Finding a crystal with the wanted minimum direct gap among crystals of space group P-4m2

We look for a crystal with a minimum direct gap of 2.0 eV, give or take 0.1 eV, among 11 crystals of space group P-4m2. The minimum direct gap is computed for one candidate after another, with LDA in GPAW 26.7.0. Earlier calculations give the volume per atom of each candidate, listed below.

| candidate | volume per atom (Å³) |
|---|---|
| CdZnS2 | 20.96 |
| ScNbO4 | 10.02 |
| GaAl3N4 | 10.60 |
| ZnCdTe2 | 29.52 |
| Cd2SeS | 25.31 |
| CsNaMgSe2 | 30.53 |
| Zn3HgS4 | 19.88 |
| AlGa2InP4 | 21.15 |
| MgZnS2 | 20.13 |
| Be2SeS | 15.14 |
| LuNbO4 | 10.69 |

For crystals of space group P-4m2, earlier calculations suggest that the volume per atom and the minimum direct gap tend to move in opposite directions: a larger volume per atom mostly means a smaller minimum direct gap. That guides which candidate to try.

To start, we calculate ScNbO4 and get 2.3 eV.

The value lies above the target, and LuNbO4, whose volume per atom of 10.69 Å³ is larger, is tried next. The result is 2.0 eV.

So this is the one, and no further candidates need checking.